Goal for GaTe (single layer): find the strain along the line at right angles to a shortest lattice vector under uniaxial stress at which its minimum direct gap reaches 1.33 eV, within 0.02 eV. We calculate this with WC in PySCF 2.15.1. Structures come from an earlier relaxation with PBE. The available settings are limited to 0, +1.5, +3 and +6 %, and the answer must be sought among these.

At 0 % the first run comes out at 1.57 eV.

Since the first run already used an extreme setting and its value was too high, the search can only move one way. +3 % is next and gives 1.33 eV.

That is within the tolerance, so the search stops here after two runs.